For Al2Ga2P3N (Pm), I'm looking for the share of P replaced by As that gives a mean nearest-neighbour distance of 2.20 Å ± 0.01 Å, using PET-MAD-S 1.6 in UPET 0.3.1. Calculations were possible at 0, 33.3, 66.7 and 100 %, and at no other settings.

Starting point 66.7 %, result 2.18 Å. The value is below the target, but one run says nothing about the slope. A second run at 33.3 % gives 2.16 Å. Moving away from the target means turning back. At 100 % the result is 2.20 Å. This one is inside the tolerance, and the search ends with three runs.

Below is the full list of runs, in the order I made them.

```
share replaced (%),mean nearest-neighbour distance (Å)
66.7,2.18
33.3,2.16
100,2.20
```